I wanted to find the biaxial strain in the (111) plane at which Cu3Pt (Cu3Au type) had a minimum optical phonon frequency of 108.6 cm⁻¹, to within 0.3 cm⁻¹, and ran MEAM calculations in LAMMPS to find it. I was limited to runs at -0.75, 0, +0.75 and +1.5 %, so no intermediate settings were tried.

The starting point was 0 %, and the run there gave 108.0 cm⁻¹. The result fell short of the target, and I did not yet know which way to go, so I ran +0.75 % next to find out. It gave 103.4 cm⁻¹.

Wrong direction. The next run, at -0.75 % on the other side, gave 108.8 cm⁻¹. That was within the tolerance of the target, so the search stopped there. If one interpolates between the runs, 108.6 cm⁻¹ exactly would fall at about -0.562 %.